Which of the crystals that contain sodium has the wanted shear modulus

Here the question is which of 11 crystals that contain sodium gives a shear modulus of 9.59 GPa. A deviation of 0.50 GPa is allowed. The shear modulus is calculated candidate by candidate, using PET-OMAD-S in UPET 0.3.1. The volume per atom of every candidate is known from earlier calculations. Here they are.

| candidate | volume per atom (Å³) |
|---|---|
| Na4TlBrCl4 (R-3m) | 24.6 |
| Na4Br3F (Pm-3m) | 23.6 |
| Na6CdI8 (Fm-3m) | 34.8 |
| CsNa3I4 (Pm-3m) | 41.2 |
| Na3LiH4 (Pm-3m) | 12.5 |
| NaZn2 (P6/mmm) | 17.9 |
| Na4HI3 (Pm-3m) | 30.3 |
| Na2Cd3SeS3 (R3m) | 25.3 |
| NaMg2 (Cmcm) | 25.4 |
| Na2LiInP2 (P-4m2) | 20.3 |
| NaAgCl2 (Amm2) | 22.0 |

For crystals that contain sodium, earlier results link two properties. When the volume per atom is larger, the shear modulus is mostly lower. The search follows this trend.

The search begins with CsNa3I4. The shear modulus is 6.34 GPa.

The result is below the target. A crystal with a smaller volume per atom is needed. Na6CdI8 has a volume per atom of 34.8 Å³, and it gives 9.29 GPa.

This is the crystal we were looking for.